**Selecting a crystal with a prescribed electron affinity from films with (110) faces**

The search covers 11 films with (110) faces and seeks an electron affinity of 2.83 eV, within 0.10 eV. The electron affinity of each candidate is calculated separately with PBEsol in VASP 6.6.1.

The band gap of the candidates, as obtained in earlier calculations, is summarised in the following table.

| candidate | crystal structure | film | band gap (eV) |
|---|---|---|---|
| BeTe(110) | zinc blende | 9.9 Å | 1.4 |
| RbBr(110) | CsCl type | 14.4 Å | 3.7 |
| Na3Li2I5(110) | – | 11 Å, Li at the surface | 3.2 |
| GaP(110) | zinc blende | 3.9 Å | 1.8 |
| Mg2ZnSnO4(110) | I4mm | 10.9 Å | 1.7 |
| SnO2(110) | rutile | 13.5 Å | 0.8 |
| Ca3CdO4(110) | P4/mmm | 9.5 Å | 1.9 |
| CsCl(110) | CsCl type | 17.3 Å | 4.5 |
| SiGe2Sn(110) | I-42d | 10.3 Å, H-capped | 0.9 |
| SrS(110) | rock salt | 16.9 Å | 1.9 |
| BeSiAs2(110) | I-42d | 15.1 Å | 0.3 |

For films with (110) faces, earlier results indicate that the band gap and the electron affinity mostly move in opposite directions: a larger band gap tends to accompany a smaller value of electron affinity. The choice of candidates follows this.

The first candidate is SnO2(110), with an electron affinity of 6.72 eV. This result is too high, so the next candidate has a larger band gap: CsCl(110), with 4.5 eV. It gives 0.93 eV. The last two results, joined by a straight line, point to a band gap of about 3.3 eV. Na3Li2I5(110), with 3.2 eV, is the closest remaining candidate and gives 2.77 eV. This crystal matches the target 2.83 eV, so the search stops here after three runs.